To find out at which strain along [001] under uniaxial stress the density of PbTe (rock salt) equals 8.00 g/cm³ within 0.01 g/cm³, a series of r2SCAN runs was made in VASP 6.6.1. We only have calculations at -1.5, -1, -0.5 and 0 %, so those are the settings to choose from.

The search begins at 0 %, with a result of 7.96 g/cm³. The value so far is too low. Since stretching a crystal usually lowers its density, the next setting to try is −0.5 %, which gives 8.00 g/cm³. It is within the tolerance, so the search is done after two runs.